What share of W replaced by Mo brings the lattice parameter b of WO3 (P2_1/c) to 5.17 Å, within 0.01 Å? This was settled by calculations with PBE+rVV10L+U, using VASP. The settings at which runs are possible are limited to 0, 50, 75 and 100 %.

First, a run at 0 % was made, giving 5.24 Å. Since the first run already used an extreme setting and its value came out too high, the search could only continue in one direction. The next run was made at 50 %, which gave 5.20 Å. The last step went the right way but not far enough, so 75 %, further on, was run next. It gave 5.19 Å. The direction was right but the step too short, so the search went on to 100 %, which gave 5.17 Å. This lies within the tolerance, and the search was stopped after four runs.